Calculations at the LDA level in SIESTA are used here to find at which pressure the minimum direct gap of ScH4NF4 (I4/mcm) equals 6.057 eV, within 0.007 eV. Relaxation of the structures had been done with r2SCAN+D3(BJ) before this step. We can run the calculations at 0, 2, 4 and 6 GPa, and at no other settings.

At 0 GPa, the first result is 5.948 eV. Too low at the extreme setting means the remaining settings are all on one side. The next run uses 2 GPa and returns 6.011 eV.

A straight line through the last two runs reaches the target at about 3.5 GPa. The nearest available setting is 4 GPa, which gives 6.054 eV. That is close enough to 6.057 eV, and the search stops after three runs.